LAK calculations in VASP are used to find the biaxial strain in the (001) plane at which KLaZrTiO6 (I-4) has a band gap of 2.993 eV, to within 0.020 eV. The calculations used structures previously relaxed with r2SCAN. Runs are limited to -1.5, 0, +1.5 and +3 %.

Starting at 0 %, the result is 3.262 eV. The value is above the target, and the direction is not yet known. Second run at +1.5 % gives 3.117 eV. A straight line through the last two runs reaches the target at about +2.8 %. Nearest available setting: +3 %, giving 2.982 eV. This is within the tolerance, so the search ends.

The full set of runs follows, in order of execution.

| strain (%) | band gap (eV) |
|---|---|
| 0 | 3.262 |
| 1.5 | 3.117 |
| 3 | 2.982 |